This section searches for the biaxial strain in the (10-10) plane that brings the mean nearest-neighbour distance of SiGe (R-3m) to 2.4410 Å, within 0.0010 Å. All runs use PBE in GPAW. We can only run the calculations at 0, +1, +2 and +3 %.

At +1 %, our first run yields 2.4305 Å. So far the result is too low. We know that stretching a crystal usually moves its atoms apart. This points to +2 %, which yields 2.4374 Å. The last change helps but falls short, so the next run goes further, to +3 %. It yields 2.4410 Å. The result falls within the tolerance, so no further run is needed.

The following table summarises each run of this search in the order it takes place.

| strain (%) | mean nearest-neighbour distance (Å) |
|---|---|
| 1 | 2.4305 |
| 2 | 2.4374 |
| 3 | 2.4410 |